# Searching crystals of two elements for a specified density

Which of 11 crystals of two elements has a density of 4.4 g/cm³, within 0.3 g/cm³, is determined by calculating the density of one candidate at a time with B3LYP in VASP.

For each candidate, the mean atomic mass is known in advance. The values are as follows.

```
candidate    structure  mean atomic mass (u)
InP        zinc blende                  72.9
KBr          rock salt                  59.5
CdS          rock salt                  72.2
PtSe         rock salt                 137.0
GaN        zinc blende                  41.9
BAs        zinc blende                  42.9
SiO          CsCl type                  22.0
TaTe         CsCl type                 154.3
PbSe         rock salt                 143.1
TlCl         CsCl type                 119.9
CdS           wurtzite                  72.2
```

For crystals of two elements, earlier results indicate that the density is mostly higher where the mean atomic mass is higher. This trend is used to select the next candidate.

The first candidate is KBr, with a calculated density of 2.6 g/cm³. With the value too low, the next choice is InP, whose mean atomic mass of 72.9 u is higher. The calculation gives 4.5 g/cm³. This lies within the tolerance, which identifies this crystal as the one sought.